This section describes a search: at which pressure does the band gap of BN (P6_3/mmc) come to 3.95 eV, within 0.01 eV? The calculations were done with LDA, using GPAW 26.7.0 with local orbitals. Before these calculations, the structures were relaxed with a different method, r2SCAN+rVV10. Only the settings 0, 2, 4 and 8 GPa can be computed, and the search is restricted to these values.

The search begins at 0 GPa, with a result of 4.01 eV. Because the first run already sat at the end of the range and came out too high, every remaining setting lies on one side of it. We therefore continued with 4 GPa and obtained 3.91 eV.

Following a straight line through the last two runs leads to roughly 2.4 GPa. The closest available setting, 2 GPa, yields 3.95 eV. This meets the target of 3.95 eV within the tolerance, so no further runs are needed.